We look for an elastic constant C11 of 193.22 GPa, within 10.00 GPa, among 11 crystals that contain titanium. Each candidate gets its own PET-OMat-S calculation in UPET.

The formation energy of every candidate has been calculated before. These values appear in the table.

| candidate | structure | formation energy (eV/atom) |
|---|---|---|
| TiTaSi2 | P4/mmm | −0.2766 |
| HfTi3CrN5 | I4mm | −1.5075 |
| TiAl3Co3W | P-4m2 | −0.2046 |
| TiCoAg2 | P4mm | −0.0394 |
| Ti2MnRh | P4/mmm | −0.6305 |
| TiPdGe | half-Heusler | −0.6189 |
| TiNiSi | P-62m | −0.7906 |
| TiPdSi4 | R-3m | −0.3044 |
| TiPbN2 | R-3m | −0.4266 |
| Ti2MoCN2 | P3m1 | −1.0834 |
| TiTaSiC | R3m | −0.5944 |

We rely on a trend seen in crystals that contain titanium. There, the elastic constant C11 is mostly lower when the formation energy is higher. The trend applies only to crystals that contain titanium.

1. For the first candidate, Ti2MoCN2, the elastic constant C11 is 451.91 GPa.
2. Above target. We move to a higher formation energy and calculate TiCoAg2, at −0.0394 eV/atom. This gives 157.74 GPa.
3. A straight line through the last two results puts the target at a formation energy of about −0.1653 eV/atom. Of the remaining candidates, TiAl3Co3W comes nearest, at −0.2046 eV/atom. It gives 175.30 GPa.
4. By a linear estimate, the target corresponds to a formation energy of about −0.3732 eV/atom. Among those left, TiPbN2 (−0.4266 eV/atom) is closest. The calculation gives 286.37 GPa.
5. A straight line through the two latest results hits the target at a formation energy of roughly −0.2404 eV/atom. The best match left is TiTaSi2 with −0.2766 eV/atom. Its value is 190.07 GPa.

This is within the tolerance. The search is complete.